At which biaxial strain in the (001) plane does the density of Ag3Pt (Cu3Au type) reach 12.545 g/cm³, to within 0.006 g/cm³? Calculations with PW91 in ABINIT 10.8.3 can answer that. Here the choice is restricted: a run can be set up at 0, +0.75, +1.5 and +2.25 %, but nowhere else.

The search opens at 0 %, with a result of 12.580 g/cm³. The result so far is too high, and physics points the way: stretching a crystal usually lowers its density. Moving accordingly to +1.5 % gives 12.503 g/cm³. By a linear estimate from the last two runs, the target lies near +0.68 %. The run at +0.75 %, the nearest setting available, gives 12.547 g/cm³. That is within the tolerance, so the search ends after three runs.